Target: a Young's modulus of 65.09 GPa, within 7.00 GPa, among 14 crystals of space group P4/mmm that contain tin. Each candidate is calculated in turn with PBEsol in VASP 6.6.1. The formation energy of each candidate is known from earlier calculations:

```
candidate   formation energy (eV/atom)
BaSn2PbO6                      −1.8830
Co2AuSn                         0.0771
Ca2ZrSnO6                      −2.7310
ZnCdSn2O4                      −0.9422
Sr2HfSnO6                      −2.8997
InCuSn2                         0.1903
CaSn3Se2S2                     −0.8559
MnSn2                           0.1554
Sr2ZrSnO6                      −2.8549
Cd3SnS4                        −0.5084
Sr2TiSnO6                      −2.7861
BaHf2SnO6                      −3.0065
NiPd2Sn                        −0.4050
CoAuSn4                        −0.1346
```

Earlier results for crystals of space group P4/mmm that contain tin show that those with a higher formation energy mostly have a lower Young's modulus, which guides the choice.

The first candidate is Ca2ZrSnO6, with a Young's modulus of 220.80 GPa.

Too high, so we move to a higher formation energy: NiPd2Sn, with −0.4050 eV/atom, gives 192.37 GPa.

Since the value exceeds the target, MnSn2 follows, with a higher formation energy (0.1554 eV/atom) and a result of 65.41 GPa.

This is within tolerance of the target, 65.09 GPa, so this crystal is the one sought. The search took three runs.